We look for the biaxial strain in the (0001) plane at which Ga4SeS3 (P3m1) has a mean nearest-neighbour distance of 2.381 Å. A deviation of up to 0.001 Å is accepted. Each run is a PBEsol+D3 calculation with GPAW. Runs can be done at 0, +0.5, +1 and +1.5 % and nowhere else. Any answer has to come from one of these settings.

At +0.5 %, the first calculation gives 2.372 Å.

The last result is too low. The relevant physics is that stretching a crystal usually moves its atoms apart. +1.5 % lies on the side this suggests. Its result is 2.381 Å.

The result falls within the tolerance. The search is done, with two runs in total.